In this example we search 12 crystals that contain niobium for an effective electron mass of 0.80 mₑ, allowing 0.05 mₑ, and we calculate the effective electron mass of one candidate at a time with mBJ in VASP 6.6.1. The crystal structures used here had been relaxed beforehand with PBE.

From earlier calculations we already know the band gap of each candidate, as listed in the following table.

| candidate | structure | band gap (eV) |
|---|---|---|
| TaNbAg2O6 | P4/m | 1.537 |
| TaNbAg2O6 | R-3 | 1.718 |
| TaNbSb2O10 | P1 | 3.231 |
| Li2TaNbO6 | P4/m | 3.016 |
| NaLiNb2O6 | R3 | 3.925 |
| KNbS3 | R3m | 0.812 |
| LuScTaNbO8 | P2 | 4.439 |
| KLiTaNbO6 | R3 | 3.469 |
| TaNbS5 | Cm | 0.842 |
| TaNbSe5 | Cm | 0.675 |
| Na2TaNbO6 | P4/m | 2.946 |
| TaNbN2 | Imm2 | 0.641 |

Among crystals that contain niobium, a larger band gap has mostly gone together with a larger effective electron mass in earlier results. We use this trend to decide which candidate to try next. We start with TaNbAg2O6 (P4/m), whose effective electron mass comes out as 0.56 mₑ. Since the value is too low, the search turns to a larger band gap, choosing TaNbAg2O6 (R-3) (1.718 eV). It gives 0.59 mₑ. To raise the result, a candidate with a larger band gap is selected: Na2TaNbO6 (2.946 eV), giving 0.60 mₑ. As the last result is too low, we pick TaNbSb2O10, whose band gap of 3.231 eV is larger, and find 0.92 mₑ. A linear estimate from the last two results places the target near a band gap of 3.124 eV. Among those left, Li2TaNbO6 (P4/m) comes closest with 3.016 eV, and the calculation gives 0.61 mₑ. At this point the search can go no further. The rule we have followed, together with what the calculations have shown, puts the band gap of the wanted crystal somewhere between 3.016 eV and 3.231 eV, yet none of the remaining candidates lies there. Of everything computed in the five runs, the value for TaNbSb2O10 came closest, at 0.92 mₑ.